## Finding the strain along [0001] under uniaxial stress that gives LuYO3 (P3m1) a chosen density

In this part I wanted to find out at which strain along [0001] under uniaxial stress the density of LuYO3 (P3m1) reaches 8.12 g/cm³, within 0.01 g/cm³. To answer this I ran calculations with PBEsol in VASP. Runs were possible only at 0, +0.8, +1.6 and +2.4 %, so I had to choose from these values.

At 0 %, where I began, the value came out as 8.15 g/cm³. Because stretching a crystal usually lowers its density, and my value was too high, I tried +1.6 % next and obtained 8.08 g/cm³. The straight line through the two most recent points meets the target at about +0.69 %, so I chose +0.8 % as the nearest possible setting. This gave 8.12 g/cm³. The result is within the tolerance, which ended the search after three runs.